Here the biaxial strain in the (001) plane is varied until the calculated in-plane stress of RbLuCd6 (C2/m) lies within 0.050 GPa of -0.396 GPa. All runs use LDA in GPAW. The available settings are -1, -0.5, +0.5 and +1 %, and runs at any other setting are not possible.

At +1 %, the starting point, the result is 0.507 GPa. The latest result is too high. The next setting is taken from the side indicated by the fact that more stretching needs more tensile stress, so the search proceeds to +0.5 %, where the value is 0.251 GPa. Since the last change helped but fell short, the setting is pushed further to -1 %. The result there is -0.397 GPa. With this, the target of -0.396 GPa is met within the tolerance, and no further runs are needed.